A crystal with a work function of 4.8 eV within 0.1 eV is sought among 10 films that contain sulfur. The calculations, performed one candidate at a time, employ r2SCAN in VASP. Earlier calculations provide the mean nearest-neighbour distance for every candidate, as summarised in the following table.

\begin{tabular}{lrrr}
\hline
candidate & crystal structure & film & mean nearest-neighbour distance (Å) \\
\hline
ZnAsS(010) & Pnma & 5.5 Å & 2.334 \\
CrCuS2(11-20) & R3m & 3.5 Å & 2.223 \\
Pb2SeS(11-20) & R-3m & 6.5 Å & 2.884 \\
NbS(11-20) & WC type & 8.2 Å & 2.486 \\
Ti5Se3S2(11-20) & – & 8 Å, S at the surface & 2.483 \\
YS(001) & rock salt & 5.5 Å & 2.759 \\
Cd5Se4S(100) & Immm & 5.9 Å & 2.750 \\
CuAsS(010) & Pnma & 7.5 Å & 2.237 \\
NiS(11-20) & R3m & 14.1 Å & 2.208 \\
ReTeS(001) & F-43m & 5.0 Å & 2.456 \\
\hline
\end{tabular}

Within films that contain sulfur, a larger mean nearest-neighbour distance has mostly been found together with a smaller work function in previous results, and this observation informs which candidate is examined next.

The search starts with Ti5Se3S2(11-20), which gives 3.5 eV. The value lies below the target. The next candidate, NiS(11-20), has a smaller mean nearest-neighbour distance of 2.208 Å and gives 5.4 eV. A linear estimate from the two most recent results suggests a mean nearest-neighbour distance of approximately 2.295 Å. The nearest remaining candidate is ZnAsS(010), with 2.334 Å, which yields 5.0 eV. Drawing a straight line through the last two points, the target corresponds to a mean nearest-neighbour distance near 2.397 Å. Of those left, ReTeS(001) is closest at 2.456 Å, and its result is 4.9 eV. Its result meets the target of 4.8 eV, so this is the crystal that was looked for.